Calculations with HSE06 (VASP) are used to find the biaxial strain in the (0001) plane that brings the band gap of Hf2SeS3 (P3m1) to 1.492 eV, within 0.040 eV. Crystal structures were relaxed beforehand with PBE+D3(BJ). Calculations are available only at the following settings: -1.5, 0, +1.5 and +3 %.

The first run, at 0 %, gives 1.213 eV. The value falls short of the target, and the direction of change is not yet known. A run at -1.5 % gives 0.934 eV. The linear estimate is +1.5 %. The nearest setting, +1.5 %, is calculated next and gives 1.472 eV. This lies within the tolerance, and the search ends.